The search covers 9 crystals of space group C2/m that contain oxygen, looking for an effective electron mass of 0.31 mₑ with a tolerance of 0.01 mₑ. Each candidate is calculated separately with PBE in SIESTA. Earlier calculations give the band gap of each candidate, listed in the table below.

\begin{tabular}{lr}
\hline
candidate & band gap (eV) \\
\hline
Al2Ga2SiO8 & 3.06 \\
Li2AlGaO4 & 4.33 \\
Y2Si2O7 & 4.88 \\
Sr2ZrHfO6 & 3.66 \\
Mg5ZnO6 & 3.43 \\
Mg2Zn3O5 & 1.70 \\
Na2HfZnO4 & 2.88 \\
Si3CO8 & 3.08 \\
SiGe3O8 & 1.44 \\
\hline
\end{tabular}

Earlier results show a trend among crystals of space group C2/m that contain oxygen: the band gap and the effective electron mass mostly rise together, so a larger band gap points to a larger effective electron mass. The candidates are chosen accordingly.

Calculation starts with Y2Si2O7, whose effective electron mass comes out at 0.53 mₑ. Since the result exceeds the target, the next choice is Li2AlGaO4, whose band gap of 4.33 eV is smaller. It yields 0.44 mₑ. A linear estimate from the last two results places the target near a band gap of 3.54 eV. The closest remaining candidate is Mg5ZnO6 (3.43 eV), which yields 0.31 mₑ. This is the crystal that matches 0.31 mₑ, found after three runs.